You vary the pressure for MgS (rock salt) until its maximum zone-centre phonon frequency without LO shift comes to 331.0 cm⁻¹ within 3.0 cm⁻¹. The calculations run in the unnamed plane-wave code with PBEsol+D3(BJ)-ATM. Only the settings 0, 2.5, 5 and 10 GPa are available for runs.

The search begins at 0 GPa, which gives 264.3 cm⁻¹.

Since the first run sits at an end of the available range and falls short of the target, the search continues on the one side that is left. The next run uses 2.5 GPa and gives 283.6 cm⁻¹.

Drawing a straight line through the last two results puts the target near 8.6 GPa. The run at 10 GPa, the nearest setting, gives 331.7 cm⁻¹.

With this result the search is complete.